Finding the share of Te replaced by S at which the refractive index at 589 nm of SiSbTe3 (R-3) is 4.721, within 0.050, took several HSE06+D3(BJ) calculations in VASP, which I describe below. For the structures, I took the ones previously relaxed with rev-vdW-DF2. Runs are possible only at 0, 33.3, 50 and 83.3 %, so that is the set of settings to choose from.

I started at 83.3 % and got 3.891. Since the starting run sat at the extreme end of the range and its result was already too low, the search could only move the other way. I tried 33.3 % next and got 4.724.

Since this lies within the tolerance, the search was complete after two runs. An interpolation between the runs puts exactly 4.721 at around 33.5 %.